Finding the share of Sr replaced by Ba that gives Sr3CdSiGe4 (Cm) a chosen mean nearest-neighbour distance

The task is to find the share of Sr replaced by Ba at which Sr3CdSiGe4 (Cm) has a mean nearest-neighbour distance of 2.8148 Å, give or take 0.0030 Å. We use PBEsol in CP2K and try one setting after another. Only 0, 33.3, 66.7 and 100 % are available as settings for the runs, and any answer must be chosen from among them.

We begin with a first run at 66.7 %, which gives 2.8463 Å. This is too high, but from a single run we cannot yet tell which way to go, so we make a second run at 33.3 %. It gives 2.8145 Å.

The result lies within the tolerance, which means the search is finished. Reaching 2.8148 Å took two runs. For a more precise answer, interpolation between the runs puts exactly 2.8148 Å at about 33.6 %.